Sought: the pressure that gives AgPbBrO (P4/nmm) a change in volume per atom of −11.83 %, within 0.50 %. All runs were made with r2SCAN+rVV10 in the unnamed code. No settings other than 1, 2, 3 and 4 GPa were considered in the calculations.

First, a run at 4 GPa is performed, giving −14.71 %.

A value that was too low was obtained in the first run, which used one of the two extreme settings. The remaining candidates all lay on one side, and 3 GPa was taken next. The result was −11.83 %. This value lies within the tolerance, so the search was concluded after two runs.